Here the goal is a band gap of 2.824 eV, to within 0.100 eV, among 13 crystals of space group I-4. I did the calculations one by one with LDA in FLEUR MaX-R8.1. All geometries had been relaxed with PBEsol before I ran these calculations. For each candidate I already had the mean atomic mass, shown in this table.

```
candidate,mean atomic mass (u)
Al2CdS4,42.1
Cu2HgSnSe4,95.3
ZrZnCuAgSe4,80.5
Al2HgS4,54.7
Cu2HgSnTe4,119.6
LiZnPS4,33.1
SiGeS4,38.2
ScHf2TaO8,59.2
HgAl2Se4,81.5
ScAl2InN4,33.7
SrMo2PbO8,51.2
NaAl2AgSe4,62.6
GaInCu2Se4,78.4
```

Earlier results for crystals of space group I-4 suggest that the band gap is mostly smaller when the mean atomic mass is higher. That guided my choice.

1. I started with HgAl2Se4, which gives 1.358 eV.
2. The value is too low, so SrMo2PbO8 is tried next for its lower mean atomic mass of 51.2 u. It gives 2.894 eV.

So this is the crystal I was looking for.